To identify which of 14 crystals of space group P-6m2 that contain nitrogen reaches a density of 4.38 g/cm³, within 0.50 g/cm³, the candidates are calculated in turn with LDA in Quantum ESPRESSO.

The mean atomic mass of each candidate is already known and is listed below.

| candidate | mean atomic mass (u) |
|---|---|
| InAlN2 | 42.45 |
| AlB3N4 | 14.43 |
| TaMoN2 | 76.23 |
| TaNbVN3 | 61.14 |
| Zr2HfNbN4 | 63.73 |
| HfVN2 | 64.36 |
| BN | 12.41 |
| HfMoN2 | 75.61 |
| W2MoN3 | 84.28 |
| HfTiN2 | 63.59 |
| B2AsN | 27.64 |
| HfTaN2 | 96.86 |
| ZrTaN2 | 75.05 |
| VCr2N3 | 32.83 |

Among crystals of space group P-6m2 that contain nitrogen, a higher density is mostly seen where the mean atomic mass is higher, according to earlier results. This guides the selection.

A density of 10.41 g/cm³ is obtained for the first candidate, TaNbVN3.

Too high a value is obtained, so the search moves to a lower mean atomic mass. For B2AsN, with 27.64 u, the result is 3.58 g/cm³.

With a straight line through the last two results, the target is placed at a mean atomic mass of about 31.56 u. Of the candidates left, VCr2N3 is nearest, at 32.83 u, and the result is 6.97 g/cm³.

The search ends without a match. The mean atomic mass of the wanted crystal is placed between 27.64 u and 32.83 u by the results so far and by the rule that guided the search. None of the candidates not yet tried lies in that range. Closest was B2AsN, at 3.58 g/cm³.